Which of these 9 crystals of four elements reaches an elastic constant C13 of 100 GPa, within 4 GPa? We find out by running PET-OMat-S in UPET on one candidate after another.

We start from known values. Earlier calculations give the following volumes per atom:

| candidate | structure | volume per atom (Å³) |
|---|---|---|
| YHf3Mn3Ge6 | P6mm | 17.844 |
| NbV4MoC6 | P-6m2 | 9.837 |
| TiZnIn2N4 | P-6m2 | 13.637 |
| Ti3Mo2C2N3 | R3m | 10.008 |
| MnNiTeSe | P3m1 | 18.787 |
| Hf2Ti2VN5 | I4mm | 10.452 |
| Co3Sn2SeS | R3m | 16.278 |
| ScVB2O6 | R-3 | 9.853 |
| SrGa2CdPd | P4/nmm | 22.478 |

Earlier results give a guide for crystals of four elements: when the volume per atom is larger, the elastic constant C13 is mostly lower.

1. We begin with SrGa2CdPd, which gives 51 GPa.
2. The value is too low. Going to a smaller volume per atom, the next candidate is YHf3Mn3Ge6 at 17.844 Å³, giving 96 GPa.

That is within the tolerance, so the search is over.